## Finding a crystal with a given formation energy among crystals of space group Imma

Among 13 crystals of space group Imma, we look for a formation energy of −0.86 eV/atom within 0.07 eV/atom. Candidates are run one after another with PBE in VASP.

From earlier calculations, the mean nearest-neighbour distance of every candidate is already known:

| candidate | mean nearest-neighbour distance (Å) |
|---|---|
| LaGaSe3 | 2.692 |
| LiNiO2 | 1.963 |
| VMnCoS4 | 2.310 |
| NaMnFeO4 | 1.977 |
| SrPbO3 | 2.265 |
| ZnAlInO4 | 1.993 |
| MnAlInCo | 2.667 |
| PbTiO3 | 2.125 |
| ScCoPd | 2.624 |
| ScPdIr | 2.761 |
| TiNbN2 | 2.154 |
| AlInO3 | 1.959 |
| SrSnO3 | 2.173 |

Guiding the search is a trend seen earlier in crystals of space group Imma, whose members with a larger mean nearest-neighbour distance mostly show a higher formation energy.

1. First up is SrPbO3: −1.72 eV/atom.
2. Below target, so we choose a larger mean nearest-neighbour distance. ScCoPd (2.624 Å) gives −0.48 eV/atom.
3. With the result too high, we turn to VMnCoS4, which has a smaller mean nearest-neighbour distance (2.310 Å). Result: −0.55 eV/atom.

After three runs, no untried candidate has a mean nearest-neighbour distance between 2.265 Å and 2.310 Å, which is the range where the results and the search rule place the wanted crystal. Closest was VMnCoS4, with −0.55 eV/atom.